To find the thickness of a film with (10-10) faces that brings the ionisation energy of InP (wurtzite) to 5.150 eV within 0.005 eV, runs with PBE in VASP are made at several settings. Runs could be performed at 3.6, 7.3, 10.9 and 14.6 Å and at no other settings.

Starting at 10.9 Å, the value obtained is 5.160 eV.

The value exceeds the target, and with only one run the direction is unknown. A second run at 3.6 Å gives 5.304 eV.

Going the other way to 14.6 Å gives 5.147 eV, since the last step led away from the target.

Since this is within the tolerance of the target value, the search was complete after three runs.